**Finding the thickness of a film with (001) faces that gives Mg2ZnO3 (Immm) a chosen ionisation energy**

For Mg2ZnO3 (Immm), we search for the thickness of a film with (001) faces that brings the ionisation energy to 5.462 eV, accepting any result within 0.004 eV. All runs use HSE06 in VASP 6.6.1. The atomic positions and cell shapes had already been relaxed with PBE, not with the method used for these calculations. Runs are available at 4.5, 9.1, 13.6 and 18.1 Å and at no other settings.

We begin at 9.1 Å and obtain 5.449 eV. The result is too low, but a single run says nothing about which way to go. A second run at 4.5 Å gives 4.876 eV. That moved away from the target. We therefore try 13.6 Å, on the opposite side, and get 5.464 eV. The result is close enough to the target of 5.462 eV, and no further runs are needed.

All runs discussed so far are collected in the following table, in the order they were carried out.

| thickness (Å) | ionisation energy (eV) |
|---|---|
| 9.1 | 5.449 |
| 4.5 | 4.876 |
| 13.6 | 5.464 |